## Search for a target minimum direct gap in a set of crystals of space group P3m1

This brief records a search among 11 crystals of space group P3m1 for a minimum direct gap of 2.12 eV (tolerance 0.10 eV). Each candidate is calculated in turn with the unnamed plane-wave code at the r2SCAN level. The candidates and their mean atomic mass, which is already known, are given below.

| candidate | mean atomic mass (u) |
|---|---|
| ScGaBN3 | 27.9 |
| AlGa2In3N6 | 49.6 |
| MgCd5Te4Se2 | 104.6 |
| Al5InP6 | 36.3 |
| ZnGeO2 | 42.5 |
| Al2GaB3P6 | 28.5 |
| SnC | 65.4 |
| Sr3SiSe | 74.0 |
| Zn7CdS8 | 51.7 |
| Cd3HgS4 | 83.3 |
| MgZnS2 | 38.5 |

The selection is guided by a trend seen in earlier results for crystals of space group P3m1: those with a higher mean atomic mass tend to have a smaller minimum direct gap.

For the first candidate, ZnGeO2, the minimum direct gap comes out as 0.45 eV. Since the value falls short of the target, the next candidate has a lower mean atomic mass. This is ScGaBN3 (27.9 u), which yields 3.11 eV. The straight line through the two most recent results reaches the target near a mean atomic mass of 33.3 u. Al5InP6, with 36.3 u, is the closest candidate left. Its result is 2.16 eV. This candidate satisfies the target within the tolerance, which completes the search after three runs.